Finding the strain along [010] under uniaxial stress that gives ZrO2 (Pca2_1) a target volume per atom

The question here is at which strain along [010] under uniaxial stress the volume per atom of ZrO2 (Pca2_1) reaches 11.75 Å³, within 0.02 Å³, and we answer it with PBE calculations in CP2K. The settings open to us are -3, -1.5, 0, +1.5 and +3 %, and no runs are possible in between.

Starting from 0 %, the result is 11.59 Å³. Our current value is too low. Physics points the way here: stretching a crystal usually gives it more volume. Following that, we moved to +3 % and obtained 11.75 Å³. That is close enough to the target of 11.75 Å³, and no further runs are needed.